Which of the 14 crystals of four elements has an effective hole mass of 1.45 mₑ, within 0.10 mₑ, is found by calculating candidates in turn with PBE in VASP. The geometries come from an earlier relaxation with PBEsol. Previous calculations provide the band gap of all candidates. They are collected in the following table.

| candidate | structure | band gap (eV) |
|---|---|---|
| TaVAl2O8 | Cm | 2.3 |
| HfSi2SnO8 | Pmmm | 2.0 |
| AlGaIn2As4 | P-42m | 0.3 |
| ZnCdHgTe3 | Imm2 | 0.3 |
| AlB3P2N2 | P3m1 | 1.0 |
| AlGa7As5P3 | Cm | 1.0 |
| Zn3Cd3SeS5 | Cm | 1.4 |
| Li2CdSnS4 | Pmn2_1 | 2.1 |
| LaYNb2O8 | C2 | 3.6 |
| MgZrTa2O8 | P2 | 3.9 |
| HgPbSeS | P3m1 | 0.5 |
| LiLa4AuO8 | Cmmm | 1.8 |
| Al3GaIn2N6 | P1 | 2.0 |
| Sr2HfPbO6 | Pmm2 | 1.0 |

In earlier results for crystals of four elements, the band gap and the effective hole mass mostly rise together: a larger band gap, a larger effective hole mass. This trend guides the search among the candidates. The search begins with AlB3P2N2, which gives 0.39 mₑ. The last result is too low, so the next candidate has a larger band gap: HfSi2SnO8, with 2.0 eV. It gives 1.54 mₑ. The tolerance is met, and the search ends with this crystal.